## Finding a crystal with a given ionisation energy among films with (110) faces that contain bromine

The task is to find, among 12 films with (110) faces that contain bromine, a crystal with an ionisation energy of 6.475 eV. The tolerance is 0.060 eV. The calculations use PBE in VASP, one candidate at a time.

The mean nearest-neighbour distance of every candidate is known from earlier calculations. It is shown below.

| candidate | crystal structure | film | mean nearest-neighbour distance (Å) |
|---|---|---|---|
| Na2BrF(110) | P4/mmm | 8.4 Å | 2.53 |
| SrCa2Br2F4(110) | – | 10 Å, Br at the surface | 2.52 |
| Rb2BrCl(110) | P4/mmm | 5.8 Å | 3.40 |
| Cs2PtBr4F2(110) | – | 8 Å, F at the surface | 2.52 |
| RbBr(110) | rock salt | 7.4 Å | 3.45 |
| CsRbSnBr6(110) | F-43m | 3.9 Å | 2.87 |
| Cs2PtI2Br4(110) | – | 8 Å, I at the surface | 2.82 |
| Cs2PtBr4Cl2(110) | – | 8 Å, Cl at the surface | 2.71 |
| K2BrCl(110) | P4/mmm | 6.6 Å | 3.20 |
| Cs2SnI4Br2(110) | Imm2 | 20.6 Å | 3.07 |
| Li2BrCl(110) | P4/mmm | 5.3 Å | 2.50 |
| Cs2PtBr6(110) | – | 8 Å, Br at the surface | 2.77 |

For films with (110) faces that contain bromine, earlier results link mean nearest-neighbour distance and ionisation energy. When the mean nearest-neighbour distance is larger, the ionisation energy is mostly lower. This guides the search.

The search begins with K2BrCl(110), which gives 6.125 eV. This is below the target. A smaller mean nearest-neighbour distance should help. Cs2SnI4Br2(110) has a mean nearest-neighbour distance of 3.07 Å, and its result is 5.776 eV. Against the rule of thumb, Cs2SnI4Br2(110) moved the value away from the target. The mean nearest-neighbour distance is therefore not the only thing that matters. The search proceeds. Since the result is too low, the next candidate has a smaller mean nearest-neighbour distance. It is Cs2PtBr4Cl2(110), whose mean nearest-neighbour distance is 2.71 Å. The calculation gives 6.387 eV. The value is too low. We therefore choose a crystal with a smaller mean nearest-neighbour distance. That crystal is Na2BrF(110), with 2.53 Å. It gives 6.493 eV. This value is close enough to 6.475 eV. The search is complete after four runs.